A crystal with a Debye temperature of 537.0 K, within 40.0 K, is sought among 12 crystals of space group P-43m that contain carbon. One candidate at a time is calculated with PET-OMat-S in UPET 0.3.1.

The volume per atom of each candidate is known from earlier calculations. The values are listed below.

| candidate | volume per atom (Å³) |
|---|---|
| Ti3SiC4 | 12.6 |
| Si7C | 17.5 |
| Si3C5 | 9.3 |
| Ge3C5 | 10.3 |
| GeC7 | 7.2 |
| SiSn3C4 | 14.7 |
| WSi3C4 | 11.3 |
| MoSi3C4 | 11.2 |
| Ta3SiC4 | 13.3 |
| Si4GeC3 | 12.9 |
| Ge7C | 20.5 |
| Si3SnC4 | 11.8 |

For crystals of space group P-43m that contain carbon, earlier results link the volume per atom to the Debye temperature. Those with a larger volume per atom mostly have a lower Debye temperature. The search makes use of this trend.

1. The first calculation, for Si4GeC3, gives 791.9 K.
2. Since the value is too high, SiSn3C4 is taken next for its larger volume per atom of 14.7 Å³. The result is 544.8 K.

This crystal is the one that was sought. Its value matches the target of 537.0 K within the tolerance.